The aim is to find the biaxial strain in the (110) plane at which the phonon-limited resistivity at 300 K of TiN (rock salt) comes to 13.7 μΩ cm, within 0.1 μΩ cm. Calculations with PBEsol in the unnamed plane-wave code are used for this. Calculations are possible at -0.5, 0, +0.5 and +1 % and at no other settings.

The search begins at 0 %, with a result of 14.2 μΩ cm. Too high. With one run only, the direction is unclear, and a second run at +1 % is made. It yields 15.3 μΩ cm.

A linear estimate through the two latest runs gives about -0.45 %. The run at the nearest setting, -0.5 %, yields 13.8 μΩ cm. The target is 13.7 μΩ cm, and this result falls within the tolerance. The search ends after three runs.